At which pressure does the lattice parameter a of Zr2InS3 (P-3m1) reach 3.654 Å, within 0.001 Å? Calculations with PBE in Quantum ESPRESSO can answer this. Runs were possible at a fixed set of settings only. These were 0, 0.5, 1 and 1.5 GPa.

We start at 0 GPa. The result is 3.673 Å. It is known that pressure usually shortens the lattice parameters. With the value too high, the search turns to 0.5 GPa. The result there is 3.666 Å. Fitting a straight line to the last two runs gives about 1.36 GPa. So the next run is at 1.5 GPa. It gives 3.654 Å. The target is reached, and the search ends after three runs.